**The Young's modulus of crystals that contain calcium and the search for a target value**

Among 16 crystals that contain calcium, one with a Young's modulus of 209.61 GPa, within 6.00 GPa, is sought. Candidates are calculated one at a time with MACE-MPA-0 in MACE. Earlier calculations supply the volume per atom for all candidates, which are listed here.

<table>
<tr><th>candidate</th><th>structure</th><th>volume per atom (Å³)</th></tr>
<tr><td>Ca2LaRuO6</td><td>R-3</td><td>14.3</td></tr>
<tr><td>Ca4Se3O</td><td>Pm-3m</td><td>23.9</td></tr>
<tr><td>Ca2TiReO6</td><td>Fm-3m</td><td>12.1</td></tr>
<tr><td>Ca2Li2Mg2O5</td><td>P-3m1</td><td>11.0</td></tr>
<tr><td>Ca4ZnO5</td><td>I4/mmm</td><td>13.4</td></tr>
<tr><td>CaSiGe</td><td>R3m</td><td>22.7</td></tr>
<tr><td>Ca10ZnCdO12</td><td>C2/m</td><td>13.7</td></tr>
<tr><td>CaTeO4</td><td>P6_222</td><td>19.0</td></tr>
<tr><td>CaMnPBr</td><td>P4/mmm</td><td>23.4</td></tr>
<tr><td>CaTa2O6</td><td>P4_2/mnm</td><td>13.0</td></tr>
<tr><td>Ca2CrMoO8</td><td>I-4m2</td><td>14.9</td></tr>
<tr><td>CaZn5O6</td><td>P3m1</td><td>13.3</td></tr>
<tr><td>SrCa3As2H2</td><td>Fmmm</td><td>23.0</td></tr>
<tr><td>CaMg5GeSnO2</td><td>Amm2</td><td>17.0</td></tr>
<tr><td>Ca2SiO4</td><td>P2_1/c</td><td>14.0</td></tr>
<tr><td>CaZrNi6Si4</td><td>P6/mmm</td><td>13.6</td></tr>
</table>

Among crystals that contain calcium, a larger volume per atom mostly goes with a lower Young's modulus, according to earlier results. The choice of candidate follows this.

The first calculation, for CaZrNi6Si4, gives 201.91 GPa. Since the value is too low, CaTa2O6 follows, with its smaller volume per atom of 13.0 Å³. The result is 209.28 GPa. This crystal meets the target within the tolerance, which ends the search.